Using SIESTA with optB88-vdW, we calculate the minimum direct gap of 14 crystals of four elements, one at a time, until one reaches 0.33 eV within 0.08 eV. We used structures previously relaxed at the rev-vdW-DF2 level.

Each candidate's mean atomic mass is already available, as shown below.

```
candidate	structure	mean atomic mass (u)
ScGe2SbSe5	P3m1	79
W2Mo2Te5S3	Pm	108
Ge2Sn2TeSe3	Pm	93
PtSnSe2S2	P3m1	89
BiSbTe2S	Cm	124
CaZnSn2O4	P4mm	51
AlGa2BN4	P3m1	29
ZrPtSe2S2	P3m1	85
Ga2InBN4	P3m1	40
ZnCdSn2O4	P4mm	60
BiAs3Te4Se2	R3m	110
GeSnSeS	P2_1/m	76
SnPbCl2O2	Pc	71
YGa2BN4	P3m1	37
```

Earlier results for crystals of four elements show that those with a higher mean atomic mass mostly have a smaller minimum direct gap, which guides our choice among them. We start with BiAs3Te4Se2, which gives 0.19 eV. Since the value falls short, we try W2Mo2Te5S3, whose mean atomic mass is lower at 108 u. It gives 0.29 eV. That matches the target of 0.33 eV, so this is the crystal sought.